The question is which of 13 crystals of four elements has a formation energy of -1.3844 eV/atom, within 0.1000 eV/atom. I calculate the formation energy with PBEsol in GPAW, one candidate at a time.

The table below gives the known mean atomic mass of each candidate.

<table>
<tr><th>candidate</th><th>structure</th><th>mean atomic mass (u)</th></tr>
<tr><td>Ti3VSi3Ge</td><td>Pm</td><td>43.9</td></tr>
<tr><td>Cs2SnI4Br2</td><td>I4/mmm</td><td>116.9</td></tr>
<tr><td>SrZnGaPt</td><td>R3m</td><td>104.5</td></tr>
<tr><td>GaIn3SbAs3</td><td>Pmm2</td><td>95.1</td></tr>
<tr><td>ZrHf2SiO8</td><td>I-4m2</td><td>50.4</td></tr>
<tr><td>Sc4MnZnSe8</td><td>F-43m</td><td>66.6</td></tr>
<tr><td>SrTiNi2Bi2</td><td>R3m</td><td>111.8</td></tr>
<tr><td>Nb3Ir4WSi4</td><td>Pm</td><td>112.0</td></tr>
<tr><td>Ba2YTaF12</td><td>C222</td><td>48.3</td></tr>
<tr><td>V2MnCuTe7</td><td>C2</td><td>101.2</td></tr>
<tr><td>Sr2FeTeO6</td><td>Fm-3m</td><td>45.5</td></tr>
<tr><td>TiTaW2Mo4</td><td>R-3m</td><td>122.5</td></tr>
<tr><td>KYHf2O6</td><td>Amm2</td><td>58.1</td></tr>
</table>

For crystals of four elements, earlier results link a higher mean atomic mass to a higher formation energy in most cases. That guided which candidate I took.

The first candidate is TiTaW2Mo4, with a formation energy of -0.1410 eV/atom. The value lies above the target, which points to a lower mean atomic mass. The next candidate is GaIn3SbAs3, with 95.1 u, and it yields -0.1640 eV/atom. Since the result is above the target, I picked a crystal with a lower mean atomic mass: Sc4MnZnSe8, at 66.6 u. It gives -1.3505 eV/atom. This is the crystal I was looking for, so the search ends here.